Selecting among point defects in crystals that contain aluminium by maximum gap near the Fermi level

Which of 12 point defects in crystals that contain aluminium has a maximum gap near the Fermi level of 1.845 eV, within 0.090 eV? The maximum gap near the Fermi level is determined for one candidate at a time with the unnamed plane-wave code using r2SCAN+D3(BJ)-ATM.

For each of the candidates, the distance to the site's neighbours has already been calculated in earlier work, and these values are collected in the table below.

| candidate | crystal structure | defect | mean distance to neighbours (Å) |
|---|---|---|---|
| AlCu2BS4 | I-4 | Sn-doped, cell of 32 atoms | 2.5381 |
| Al2GaAs2P | Cm | Te-doped, cell of 36 atoms | 2.6652 |
| YAlO3 | Pnma | Zn-doped, cell of 40 atoms | 2.0068 |
| GaAlP2 | P-4m2 | Si-doped, cell of 32 atoms | 2.2793 |
| LaAlO3 | R-3c | Ag-doped, cell of 40 atoms | 2.0848 |
| Al4GaInAs2P4 | C2 | Ge-doped, cell of 36 atoms | 2.4722 |
| Al2InAsP2 | P3m1 | Si-doped, cell of 54 atoms | 2.4537 |
| Al4Bi2O9 | Pbam | Zn-doped, cell of 30 atoms | 2.0374 |
| LiZrAlPd | F-43m | Na-doped, cell of 32 atoms | 2.7969 |
| AlAs | zinc blende | Bi-doped, cell of 54 atoms | 2.6330 |
| Ga3AlAs4 | P-4m2 | Ge-doped, +1% biaxial strain in the (001) plane, cell of 32 atoms | 2.5137 |
| Al2Ga2As3P | P-4m2 | C-doped, cell of 32 atoms | 2.0077 |

Among point defects in crystals that contain aluminium, earlier results indicate that a larger distance to the site's neighbours mostly goes together with a smaller maximum gap near the Fermi level, which served as a guide in selecting the next candidate.

The search starts with Ge-doped Ga3AlAs4, for which the calculation gives 0.763 eV.

The value lies below the target, which points to a candidate whose distance to the site's neighbours is smaller. For Si-doped GaAlP2, with 2.2793 Å, the result is 1.796 eV.

As this result meets the target within the tolerance, this crystal is the one being looked for, and the search was complete after two runs.